**Which of the crystals of space group P3m1 that contain sulfur has the required maximum zone-centre phonon frequency without LO shift**

We look among 12 crystals of space group P3m1 that contain sulfur for one with a maximum zone-centre phonon frequency without LO shift of 240 cm⁻¹, to within 5 cm⁻¹. Each candidate is calculated separately with r2SCAN in GPAW 26.7.0.

The volumes per atom of the candidates, known from earlier calculations, are as follows:

```
candidate   volume per atom (Å³)
Zn3HgSe2S2                 22.64
CdZnS2                     22.27
MgZnSeS                    22.71
Pb4TeSeS2                  37.17
Zn2Hg2SeS3                 23.43
Hg3TeSeS                   30.48
ZnHgTeS                    27.01
Hg3TeS2                    29.27
Pb2SeS                     29.11
Zn2HgTe2S                  27.50
ZnHgS2                     22.62
MgHg2S3                    25.08
```

In earlier results for crystals of space group P3m1 that contain sulfur, candidates with a larger volume per atom mostly showed a lower maximum zone-centre phonon frequency without LO shift. That trend guides the selection here.

Starting with Pb4TeSeS2, we obtain 220 cm⁻¹.

The result falls short, so we pick Hg3TeSeS, with a smaller volume per atom of 30.48 Å³. Its result is 238 cm⁻¹.

This crystal falls within the tolerance of the target, so the search ends with it.